Searching crystals of space group Pm for a chosen formation energy

We searched 10 crystals of space group Pm for one with a formation energy of −1.890 eV/atom, within 0.070 eV/atom, computing the formation energy of each candidate in turn with rev-vdW-DF2 in VASP 6.6.1. The table below lists the volume per atom of each candidate, as known from earlier calculations.

| candidate | volume per atom (Å³) |
|---|---|
| SiAs2TeO8 | 14.774 |
| Ge4TeSeS2 | 23.669 |
| WSiP2O8 | 12.489 |
| Sb3As5Se12 | 25.630 |
| ZrTeS2 | 23.398 |
| BiSb3Se2S4 | 25.736 |
| Mo4Te2Se3S3 | 20.809 |
| TaMoO4 | 11.956 |
| ReWSe2S2 | 19.266 |
| Hf2W2Te5S3 | 24.093 |

In earlier results for crystals of space group Pm, the formation energy was mostly higher where the volume per atom was larger. The search uses this as a guide.

We started with Ge4TeSeS2, which gives −0.245 eV/atom. Since the result is too high, we chose TaMoO4, whose volume per atom is smaller at 11.956 Å³, and obtained −2.282 eV/atom. A linear estimate from the last two results points to a volume per atom of about 14.210 Å³. Among those left, SiAs2TeO8 (14.774 Å³) is closest, with a result of −1.478 eV/atom. Joining the last two results by a straight line suggests a volume per atom of roughly 13.330 Å³. The closest remaining candidate is WSiP2O8, at 12.489 Å³, which yields −1.896 eV/atom. That is close enough to the target, −1.890 eV/atom, and the search ends with this crystal after four runs.